Finding a target Young's modulus among crystals that contain gallium

To find a crystal with a Young's modulus of 226.9 GPa, within 10.0 GPa, candidates from a set of 14 crystals that contain gallium are calculated one by one. The calculations use PBE in VASP. The table below lists the formation energy of each candidate, taken from earlier calculations.

```json
[
  {"candidate": "Al3GaSbAs2P", "structure": "Amm2", "formation energy (eV/atom)": -0.3748},
  {"candidate": "GaIn2SbAs2", "structure": "P-3m1", "formation energy (eV/atom)": -0.0054},
  {"candidate": "AlGaIn2O6", "structure": "R3", "formation energy (eV/atom)": -1.9446},
  {"candidate": "LiGa2Pd", "structure": "Heusler", "formation energy (eV/atom)": -0.5201},
  {"candidate": "AlGaInN3", "structure": "Pmm2", "formation energy (eV/atom)": -0.5526},
  {"candidate": "GaInBiAs", "structure": "Pmm2", "formation energy (eV/atom)": -0.0799},
  {"candidate": "MgGa2P2", "structure": "P6_3/mmc", "formation energy (eV/atom)": -0.3927},
  {"candidate": "Ga2PN", "structure": "Pmc2_1", "formation energy (eV/atom)": -0.2779},
  {"candidate": "Sc3GaN4", "structure": "P4/mmm", "formation energy (eV/atom)": -1.3951},
  {"candidate": "GaBi3Br3", "structure": "Pm-3m", "formation energy (eV/atom)": -0.2318},
  {"candidate": "AlGaPN", "structure": "Pmm2", "formation energy (eV/atom)": -0.4762},
  {"candidate": "Li3Al2GaO6", "structure": "P31m", "formation energy (eV/atom)": -2.2872},
  {"candidate": "GaInAsP", "structure": "Pmm2", "formation energy (eV/atom)": -0.2816},
  {"candidate": "Sc2AlGaN4", "structure": "P2/m", "formation energy (eV/atom)": -1.1965}
]
```

Within crystals that contain gallium, previous results show an opposite trend between the two properties: as the formation energy increases, the Young's modulus mostly decreases. The next candidate is chosen with this in mind.

The search starts with Ga2PN, whose Young's modulus turns out to be 164.8 GPa. The last result is too low, so a crystal with a lower formation energy is next: AlGaInN3, whose formation energy is −0.5526 eV/atom. It gives 220.9 GPa. This crystal meets the target of 226.9 GPa, which ends the search.